The search covers 11 sheets that contain sulfur. The goal is an electron affinity within 0.08 eV of 5.38 eV, computed with LDA in GPAW 26.7.0 for one candidate after another. The calculations start from structures that had already been relaxed with PBEsol. The table lists the band gap of each candidate, taken from earlier calculations.

| candidate | band gap (eV) |
|---|---|
| Sb2SeS2 | 0.8 |
| ZrSeS | 0.5 |
| GeSnSe2S2 | 0.4 |
| Hf2SeS3 | 0.7 |
| Pb3SO6 | 2.6 |
| Zr2SeS3 | 0.6 |
| HfSeS | 0.5 |
| Sr3SO6 | 2.5 |
| BiSb3Te4S2 | 0.7 |
| SnPHS3 | 2.0 |
| As2Se2S | 1.6 |

Earlier calculations on sheets that contain sulfur show band gaps and electron affinities mostly moving in opposite directions: a larger band gap tends to come with a smaller electron affinity. The search relies on this.

The search starts with SnPHS3, which yields 3.93 eV.

Since the value falls short of the target, we pick Sb2SeS2, with a smaller band gap of 0.8 eV. Its result is 4.63 eV.

The result lies below the target. A crystal with a smaller band gap comes next, ZrSeS (0.5 eV), and gives 5.50 eV.

The value is too high. Moving to a larger band gap, we take Zr2SeS3, whose band gap is 0.6 eV, and obtain 5.57 eV.

The rule of thumb fails for Zr2SeS3, whose result is further from the target. Since the band gap does not tell the whole story, the search continues. Since the value exceeds the target, we pick Hf2SeS3, with a larger band gap of 0.7 eV. Its result is 5.42 eV.

The result meets the target, so this crystal ends the search.